## Setting the strain along [100] under uniaxial stress to match a wanted volume per atom for WSnO5 (Pm)

The question here is at which strain along [100] under uniaxial stress the volume per atom of WSnO5 (Pm) reaches 14.117 Å³, within 0.030 Å³. We answer it with SevenNet-0 calculations in SevenNet. Calculations are possible at -2.4, -1.2, 0, +1.2 and +2.4 %, and at no other settings.

Our first setting is 0 %, which gives 14.274 Å³. So far the value is too high, and stretching a crystal usually gives it more volume. That points to −1.2 % as the next setting, and it gives 14.137 Å³. Since the value is within the tolerance, the workflow stops at this point.